The goal is a formation energy of -0.52 eV/atom, within 0.07 eV/atom, found among 15 crystals of space group P1. The formation energy of each candidate is calculated in turn with LDA in CP2K. Earlier calculations give the volume per atom for each candidate:

```
candidate,volume per atom (Å³)
Ge4Sn2TeSe5,23.8
ScAl6Ga3In2P12,21.1
SiGe,18.5
AlGa3In2AsP5,21.8
Ga4In2Sb3AsP2,25.7
MgZn2CdO4,13.1
Mg3ZnSi2Ge2N8,10.8
Ga4In2SbAs3P2,23.9
InAgTeSe,23.5
Cd2GeSnAs4,26.0
YAlIn2N4,14.3
Al3InB2N6,9.8
SiGe3N4O2,12.8
ScInSiGeO7,11.9
Al2GaInP4,21.1
```

Among crystals of space group P1, a larger volume per atom has mostly gone with a higher formation energy in earlier results. That guides the choice here.

1. Candidate one is Cd2GeSnAs4, which gives -0.02 eV/atom.
2. Since the result is too high, we turn to AlGa3In2AsP5, which has a smaller volume per atom (21.8 Å³). It gives -0.36 eV/atom.
3. That is above the target. A crystal with a smaller volume per atom should help, so ScAl6Ga3In2P12 (21.1 Å³) is next, giving -0.51 eV/atom.

That fits the target of -0.52 eV/atom. The crystal is found after three runs.